# Finding the share of Pt replaced by Zr that gives Pt4SeS7 (single layer) a chosen mean nearest-neighbour distance

Here the share of Pt replaced by Zr serves as the setting to be tuned. The goal is a mean nearest-neighbour distance of 2.43 Å for Pt4SeS7 (single layer), within 0.01 Å, as calculated with GFN1-xTB in tblite. The search is restricted to 0, 25, 50, 75 and 100 %, since runs are possible at these settings alone.

The first run, at 50 %, gives 2.47 Å. The value exceeds the target. A second setting, 25 %, is tried to see how the result responds. It gives 2.45 Å.

The last step went the right way but not far enough. The next run is at 0 %, further on. It gives 2.43 Å. This result lies within the tolerance, so the search ends here.

All runs are collected in the following table. They appear in the order in which they were carried out.

```
share replaced (%)  mean nearest-neighbour distance (Å)
50                                                 2.47
25                                                 2.45
0                                                  2.43
```